The aim is to find the biaxial strain in the (111) plane at which AgCl (rock salt) has a volume per atom of 20.25 Å³, within 0.01 Å³. The volume per atom is calculated with PBEsol in VASP 6.6.1. Calculations are available only at 0, +0.8, +1.6 and +2.4 %.

A first calculation at 0 % gives 20.18 Å³. The value so far is too low. Since stretching a crystal usually gives it more volume, the next setting is +0.8 %, which gives 20.22 Å³. A linear estimate from the last two runs places the target near +1.40 %. The closest setting that can be run is +1.6 %, and it gives 20.25 Å³. The target value 20.25 Å³ is reached within the tolerance, which ends the search.